Among 11 crystals that contain sulfur, the one with a volume per atom of 24.2 Å³, within 0.3 Å³, is sought. The volume per atom is calculated for one candidate at a time, with revPBE+D4 in VASP 6.6.1.

The table below gives the known mean atomic mass of every candidate.

```
candidate,structure,mean atomic mass (u)
CdS,rock salt,72.2
CdS,zinc blende,72.2
TaS2,CdI2 type,81.7
MoS2,R3m,53.4
PbS,CsCl type,119.6
EuS,rock salt,92.0
MnS,zinc blende,43.5
MgS,rock salt,28.2
ZnS,zinc blende,48.7
ZnS,wurtzite,48.7
MoS2,P6_3/mmc,53.4
```

It has been found for crystals that contain sulfur that, where the mean atomic mass is higher, the volume per atom is mostly larger as well. This guides the search.

First, MoS2 (R3m) is calculated. The result is 16.7 Å³.

Too low a value is found. Next comes EuS, whose mean atomic mass is higher, at 92.0 u. The result is 24.1 Å³.

This is the crystal that was looked for, and the search ends.